Screening of crystals that contain mercury by minimum direct gap

This entry records a search among 10 crystals that contain mercury for one with a minimum direct gap of 0.343 eV, to within 0.050 eV. Candidates are calculated one after another using WC in GPAW 26.7.0.

For each candidate, the mean nearest-neighbour distance is available from earlier work and is summarised here.

```
candidate           mean nearest-neighbour distance (Å)
ZnHgS2 (P6_3mc)                                  2.3779
Cd3HgSe2S2 (P3m1)                                2.5630
HgAs2O6 (P-31m)                                  1.9136
Cd2HgF6 (P-3m1)                                  2.3274
Zn3HgSe2S2 (P3m1)                                2.3851
ZnCdHgTe3 (Imm2)                                 2.7229
Be3HgSe2S2 (P3m1)                                2.1831
Zn3Hg3Se2S4 (P3m1)                               2.4244
Ga2HgS4 (I-4)                                    2.3399
BeHgS2 (P6_3mc)                                  2.2004
```

Earlier results for crystals that contain mercury show that those with a larger mean nearest-neighbour distance mostly have a smaller minimum direct gap. This trend guides the choice of candidates here.

The search began with HgAs2O6. Its minimum direct gap came out as 1.461 eV.

The result exceeds the target. The next candidate is therefore Cd2HgF6, whose mean nearest-neighbour distance is larger at 2.3274 Å. Its result was 1.945 eV.

For Cd2HgF6, the result moved in the wrong direction. This shows that the mean nearest-neighbour distance is not all that matters. The search continues with the remaining candidates. As the value is too high, the search moved to a larger mean nearest-neighbour distance, choosing ZnCdHgTe3 (2.7229 Å). The calculation gave 0.250 eV.

Too low. Following the rule of thumb, Zn3Hg3Se2S4 was chosen next for its smaller mean nearest-neighbour distance of 2.4244 Å, and it gave 0.231 eV.

The rule of thumb did not hold for Zn3Hg3Se2S4, whose result lies further from the target. The mean nearest-neighbour distance alone is not decisive, so the search proceeds. As the value is too low, the search moved to a smaller mean nearest-neighbour distance, choosing ZnHgS2 (2.3779 Å). The calculation gave 0.362 eV.

This identifies the crystal in question, and no further candidates were examined.